Calculations with PBE in VASP were used to determine at which strain along [100] under uniaxial stress the volume per atom of Ga3InO6 (Cm) came to 11.91 Å³, within 0.01 Å³. Runs could be performed only at -3, -2, -1 and 0 %.

The search began at -2 %, which gave 11.82 Å³. At this stage the result was too low. It is known that stretching a crystal usually gives it more volume, so the search moved to 0 %. There the value was 11.92 Å³. Since this fell within the tolerance, the search stopped after two runs. Interpolating between the runs, exactly 11.91 Å³ would have been reached at about -0.20 %.